Calculations with PET-MAD-S 1.6 in UPET are used to search 12 crystals of space group R-3m. The target is a transverse speed of sound of 2.72 km/s, with a tolerance of 0.10 km/s. One candidate is calculated at a time.

Earlier calculations give the mean nearest-neighbour distance for every candidate. The following table lists them.

| candidate | mean nearest-neighbour distance (Å) |
|---|---|
| TiSn3S8 | 2.5096 |
| Mg5Te3Se2 | 2.8557 |
| Zn2Cu3 | 2.5450 |
| CsRbBr2 | 3.5260 |
| Zr4VC5 | 2.2914 |
| Rb4ZnP2 | 2.9165 |
| Zr2HfV2N5 | 2.1702 |
| Ti2SiC | 2.2630 |
| RbLuF4 | 2.2840 |
| ScZrN2 | 2.2707 |
| Sr3V2O8 | 1.8835 |
| Zr2HfTa2N5 | 2.2328 |

Earlier results suggest a rule that holds for crystals of space group R-3m. Where the mean nearest-neighbour distance is larger, the transverse speed of sound is mostly lower. We follow this rule in choosing candidates.

A first calculation, for Zr2HfV2N5, gives a transverse speed of sound of 4.07 km/s. The value is too high. A larger mean nearest-neighbour distance is called for, so Zn2Cu3 comes next (2.5450 Å). The result is 1.62 km/s. On a linear estimate, the target corresponds to a mean nearest-neighbour distance of about 2.3767 Å. The nearest remaining candidate is Zr4VC5, with a mean nearest-neighbour distance of 2.2914 Å. It yields 4.97 km/s. Drawing a straight line through the last two points, we expect the target at a mean nearest-neighbour distance of roughly 2.4617 Å. We take TiSn3S8 (2.5096 Å), the nearest remaining. The result is 2.65 km/s. With this result the target is met. The search ends here.